At which biaxial strain in the (001) plane does the volume per atom of HfWO4 (Cmmm) reach 12.33 Å³, within 0.01 Å³? Calculations with BLYP in VASP answer this. We can compute the crystal only at -1.5, -1, -0.5 and 0 %.

The search opens at 0 % with a result of 12.51 Å³. The value so far is too high. Since stretching a crystal usually gives it more volume, the next run moves to -0.5 %, which gives 12.45 Å³. A linear estimate from the last two results points to about -1.50 %. We run the closest setting, -1.5 %, and get 12.33 Å³. This one is within the tolerance, and the search finishes.

The table that follows brings the runs together in the order in which we performed them.

| strain (%) | volume per atom (Å³) |
|---|---|
| 0 | 12.51 |
| -0.5 | 12.45 |
| -1.5 | 12.33 |